**The biaxial strain in the (0001) plane at which InAgO2 (R-3m) reaches a target Poisson's ratio**

At which biaxial strain in the (0001) plane does the Poisson's ratio of InAgO2 (R-3m) come to 0.3832, within 0.0010? Calculations with PBEsol in Quantum ESPRESSO 7.5 are used to answer this. Calculations are available only at the following settings: 0, +1.5, +3 and +4.5 %.

The first run, at +4.5 %, gives 0.3634.

The search proceeds to +3 % and obtains 0.3688. This follows from the first run, made at the edge of the range, having returned too low a value, which left only one side to explore.

A straight line through the last two runs reaches the target at about −1.0 %. The nearest available setting is 0 %, which gives 0.3833.

That is close enough to 0.3832, and no further runs are made. In total three runs were needed.